Among 9 crystals with the rock-salt structure, we look for one with a net spin moment per atom of 0.7 μB, within 0.1 μB. Each candidate is calculated in turn with r2SCAN in GPAW.

The candidates and their mean nearest-neighbour distances, as found in earlier calculations, are these:

```json
[
  {"candidate": "CoH", "mean nearest-neighbour distance (Å)": 1.8471},
  {"candidate": "MnO", "mean nearest-neighbour distance (Å)": 2.2387},
  {"candidate": "FeS", "mean nearest-neighbour distance (Å)": 2.5016},
  {"candidate": "CoO", "mean nearest-neighbour distance (Å)": 2.1091},
  {"candidate": "FeO", "mean nearest-neighbour distance (Å)": 2.1381},
  {"candidate": "MnS", "mean nearest-neighbour distance (Å)": 2.6128},
  {"candidate": "VCl", "mean nearest-neighbour distance (Å)": 2.6751},
  {"candidate": "NiO", "mean nearest-neighbour distance (Å)": 2.0979},
  {"candidate": "FeSe", "mean nearest-neighbour distance (Å)": 2.6276}
]
```

Earlier results for crystals with the rock-salt structure show that those with a larger mean nearest-neighbour distance mostly have a larger net spin moment per atom. This guides the choice among the candidates. First comes NiO, whose net spin moment per atom is 1.0 μB. The last value is too high. A smaller mean nearest-neighbour distance points to CoH, at 1.8471 Å, which gives 0.7 μB. This crystal is therefore the one sought, and the search ends after two runs.